Among 13 crystals of 5 elements I want to find one with a formation energy of -1.04 eV/atom, within 0.03 eV/atom. The formation energy is computed with PET-MAD-S 1.6+D3(BJ) in UPET 0.3.1 for one candidate after another.

I already know the mean atomic mass of all candidates. Here it is:

\begin{tabular}{lrr}
\hline
candidate & structure & mean atomic mass (u) \\
\hline
MgZn3Si2Ge2N8 & P1 & 33 \\
Sc2AlGaIn2N6 & Pmm2 & 42 \\
YAl2Ga4InN8 & Pm & 41 \\
BaSr3H6Se12N2 & P-6 & 58 \\
Bi2Sb2TeSe3S2 & Cm & 109 \\
Sc4AlGaIn2N8 & Cm & 39 \\
AlGa2Tl3Se3S3 & Cm & 93 \\
Y3AlGa3InN8 & Pm & 46 \\
MgCd3Te2SeS & Pmm2 & 91 \\
CdCu4HgSn2Te8 & Amm2 & 114 \\
Al2In4AsPN4 & Cm & 56 \\
MgZn2CdTeS3 & Pmm2 & 61 \\
Al2Ga3SbAs3N3 & P31m & 54 \\
\hline
\end{tabular}

Within crystals of 5 elements, earlier results point to a trend: the mean atomic mass and the formation energy mostly increase together. I choose the next candidate with this in mind.

1. Starting with Sc4AlGaIn2N8, I get -1.34 eV/atom.
2. The value falls short, so I look for a higher mean atomic mass and pick MgZn2CdTeS3, at 61 u. Its result is -1.02 eV/atom.

That is within the tolerance, so this is the crystal I was looking for.